The aim is to find, among 12 films with (001) faces that contain sulfur, one with an ionisation energy of 4.5 eV, to within 0.1 eV. Candidates are calculated one after another with PBE, using VASP. The table below collects the mean nearest-neighbour distance for every candidate, as found in earlier calculations.

| candidate | crystal structure | film | mean nearest-neighbour distance (Å) |
|---|---|---|---|
| BaS(001) | rock salt | 12.9 Å | 3.14 |
| Mg3Si3S2O7(001) | – | 7 Å, S at the surface | 1.88 |
| Hf5S2O8(001) | – | 13 Å, S at the surface | 2.12 |
| Ti3S2O4(001) | – | 7 Å, S at the surface | 2.03 |
| MgS(001) | rock salt | 13.1 Å | 2.57 |
| SnS2(001) | Fd-3m | 7.9 Å | 2.54 |
| MgCdS2(001) | – | 10 Å, Cd at the surface | 2.62 |
| ZnS2(001) | Pa-3 | 9.0 Å | 2.21 |
| La2SO6(001) | C2/c | 12.1 Å | 1.86 |
| PbS(001) | rock salt | 12.0 Å | 2.75 |
| Li2SO4(001) | P2_1/c | 8.0 Å | 1.61 |
| Na4SnS4(001) | P-42_1c | 3.5 Å | 2.59 |

Earlier results for films with (001) faces that contain sulfur show that those with a larger mean nearest-neighbour distance mostly have a lower ionisation energy. This guides the choice of the next candidate.

We start with MgCdS2(001). Its ionisation energy comes out as 4.8 eV. The result is too high. We move to a crystal with a larger mean nearest-neighbour distance, PbS(001) (2.75 Å), which gives 4.5 eV. This crystal is the one that was looked for, so the search stops here.